The aim is to find the strain along [001] under uniaxial stress at which the band gap of Sb2Se3 (Pnma) reaches 0.775 eV, within 0.010 eV. Calculations with PBE+D3(BJ) in GPAW are used. Calculations are available only at -4.5, -3, -1.5 and 0 %.

We start at −1.5 % and obtain 0.718 eV.

This is too low, and one run does not show which way to go. A second run at 0 % gives 0.773 eV. This is within tolerance of the target, 0.775 eV, and the search ends after two runs.